To find the biaxial strain in the (0001) plane at which the volume per atom of GaP (wurtzite) comes to 20.35 Å³ (within 0.03 Å³), I ran PBE calculations in ABINIT. Keep in mind that calculations could only be done for -1.5, -1, -0.5 and 0 %.

Starting at 0 %, the result is 20.89 Å³. So far the result is too high, and stretching a crystal usually gives it more volume. That points to −0.5 %, and running it gave 20.71 Å³.

The last two results, joined by a straight line, hit the target at roughly −1.50 %. So next is −1.5 %, giving 20.37 Å³. With that, the target is met within tolerance and no further runs are needed.